For In5AsP4 (R3m), we want the biaxial strain in the (0001) plane that gives a density of 4.622 g/cm³ within 0.020 g/cm³. Calculations with MACE-MPA-0 in MACE 0.3.16 settle this. The set of possible settings is limited to -3, -1.5, 0, +1.5 and +3 %.

The search begins with a run at 0 %, which gives 4.709 g/cm³. The value so far is too high. Since stretching a crystal usually lowers its density, the next run uses +1.5 %, which gives 4.618 g/cm³.

This is within the tolerance, so the search ends here. Interpolation between the runs gives about +1.43 % for exactly 4.622 g/cm³.